The question is which of 13 crystals that contain manganese has a net spin moment per atom of 2.42 μB, within 0.08 μB. I calculated the net spin moment per atom with SCAN in VASP 6.6.1, one candidate at a time. The atomic positions and cells were relaxed with PBE first, and the calculations here were run on those structures.

For each candidate, the density of states near the Fermi level is already available from earlier calculations:

```
candidate    structure  DOS within 0.2 eV of the Fermi level (states/eV per atom)
LiMnC2O6           R32                                                        0.4
Mn6GaSn          P-6m2                                                        0.9
Mn3Pt       Cu3Au type                                                        1.1
Mn6AlSn          P-6m2                                                        0.7
MnCoNiPt          P4mm                                                        0.6
Mn2BiSbO6           Cm                                                        0.1
YbMnCrBi2         P3m1                                                        0.4
NaMn2HO5            Cm                                                        0.2
Mn2NiCuSb2         R3m                                                        0.2
RbMnTe2          I-4m2                                                        0.4
MnAl2Fe         P4/mmm                                                        0.7
Mn6InSn          P-6m2                                                        0.8
MnCoCu3Pd3       P-4m2                                                        1.1
```

The earlier results for crystals that contain manganese point to a trend: a higher density of states near the Fermi level mostly goes along with a larger net spin moment per atom. That's what guides the choice here. Starting with MnCoNiPt, the calculated net spin moment per atom is 1.67 μB. Since the result is below the target, I picked a crystal with a higher density of states near the Fermi level, Mn6GaSn with 0.9 states/eV per atom, and got 2.15 μB. The value falls short, so the search moves to a higher density of states near the Fermi level. Mn3Pt, with 1.1 states/eV per atom, comes out at 2.42 μB. It's within the tolerance, so this is the one. Total: three runs.